### Finding the biaxial strain in the (100) plane that gives CuAuPdSn (Pmm2) the wanted density

I want to know at which biaxial strain in the (100) plane the density of CuAuPdSn (Pmm2) comes to 12.532 g/cm³, within 0.020 g/cm³. To find out, I run r2SCAN calculations in VASP. For this question, I am limited to -3.6, -2.4, -1.2 and 0 %.

My first run is at −3.6 %. The result is 12.666 g/cm³. My result is too high at this point. Since stretching a crystal usually lowers its density, the next setting should be −2.4 %. It gives 12.541 g/cm³. With this I have reached 12.532 g/cm³ within the tolerance, after two runs in all.